Density of states near the Fermi level across crystals that contain cobalt: locating a match

Which of 10 crystals that contain cobalt has a density of states near the Fermi level of 0.247 states/eV per atom, within 0.030 states/eV per atom? Candidates are calculated one by one with BLYP in VASP. All crystals were relaxed with PBE first. For all candidates, the mean atomic mass is available beforehand:

| candidate | structure | mean atomic mass (u) |
|---|---|---|
| Co2NiSi6 | I4/mmm | 38.34 |
| CoCuHg2 | P4/mmm | 130.91 |
| Lu2ZrCoO6 | Fm-3m | 59.61 |
| Fe4Co3Ni | Im-3m | 57.36 |
| Fe2Co2Ni | R3m | 57.65 |
| CoGe | C2/m | 65.78 |
| Sr2MnCoO5 | P4/mmm | 41.01 |
| La2ZrCoO6 | Fm-3m | 52.40 |
| Co3NiPt4 | Im-3m | 126.98 |
| CoIr2Ru | C2/m | 136.11 |

The choice rests on earlier results for crystals that contain cobalt. There, the density of states near the Fermi level is mostly higher where the mean atomic mass is higher.

CoIr2Ru comes first, with a density of states near the Fermi level of 1.182 states/eV per atom. Above target, so Lu2ZrCoO6 is chosen for its lower mean atomic mass of 59.61 u. It yields 0.330 states/eV per atom. Joining the last two results by a straight line points to a mean atomic mass of roughly 52.16 u. La2ZrCoO6 lies nearest with 52.40 u and yields 0.328 states/eV per atom. To bring the value down, the next candidate has a lower mean atomic mass: Sr2MnCoO5 (41.01 u). It returns 0.657 states/eV per atom. The rule of thumb fails for Sr2MnCoO5, whose result drifted from the target. More than mean atomic mass is at work. To bring the value down, the next candidate has a lower mean atomic mass: Co2NiSi6 (38.34 u). It returns 0.263 states/eV per atom. Done in five runs: this crystal is the one that was looked for.